# Which of the crystals with the rock-salt structure has the wanted density

The question is which of 12 crystals with the rock-salt structure has a density of 8.3 g/cm³ to within 0.2 g/cm³. The density is obtained candidate by candidate from revTPSS calculations in VASP 6.6.1. What we know beforehand is the mean atomic mass of every candidate, listed here:

```
candidate  mean atomic mass (u)
SnP                          75
YO                           52
MgO                          20
BaO                          77
AlSb                         74
LaP                          85
NdO                          80
GdBi                        183
YN                           51
AlAs                         51
LaBi                        174
AsTe                        101
```

For crystals with the rock-salt structure, earlier results indicate that the mean atomic mass and the density mostly rise together, with a higher mean atomic mass going with a higher density. We let this guide the search.

1. The search starts with AlSb, for which the result is 5.4 g/cm³.
2. The result is too low, so we pick LaBi, which has a higher mean atomic mass of 174 u. Its calculation gives 8.0 g/cm³.
3. The value is too low. A higher mean atomic mass should help, so we take GdBi, whose mean atomic mass is 183 u, and obtain 9.6 g/cm³.

After three runs, the search stops without finding the crystal it was meant to find. The rule behind the search and the values obtained so far place the wanted mean atomic mass between 174 u and 183 u, but no remaining candidate has a mean atomic mass in that range. Of the crystals computed, LaBi came closest, with 8.0 g/cm³.